# Which of the films that contain aluminium has the required ionisation energy?

The task is to find, among 10 films that contain aluminium, a crystal whose ionisation energy is 4.985 eV within 0.040 eV. Each candidate is calculated in turn with r2SCAN, using the unnamed plane-wave code. Before these calculations were made, each structure was relaxed using PBE.

For each candidate the band gap has been calculated before, and the values are listed in the table.

```
candidate         crystal structure    film  band gap (eV)
La2AlFeO6(11-20)                R-3  11.1 Å           1.38
AlInO3(11-20)                   R3m  11.5 Å           2.02
AlGaPN(11-20)                   R3m   8.7 Å           0.40
AlBAs2(11-20)                   R3m  13.0 Å           0.49
GaAlSb2(11-20)                  R3m   6.6 Å           0.27
ScAlGaN3(010)                  C2/c   4.6 Å           1.08
AlIn2As2N(100)                 Imm2   3.8 Å           0.99
TaAlN2O(010)                     Cc   6.1 Å           1.71
Al2Ga3SbAs4(010)               Imm2   8.3 Å           1.10
Al2AsP(010)                      Cm   7.9 Å           1.60
```

We are guided by earlier results for films that contain aluminium: within this group, a larger band gap mostly goes with a higher ionisation energy.

Take AlIn2As2N(100) first. Its calculated ionisation energy is 5.122 eV. The result is above the target. The next candidate should have a smaller band gap, and AlBAs2(11-20), at 0.49 eV, gives 4.988 eV. This is the crystal that meets the target of 4.985 eV, and we stop after two runs.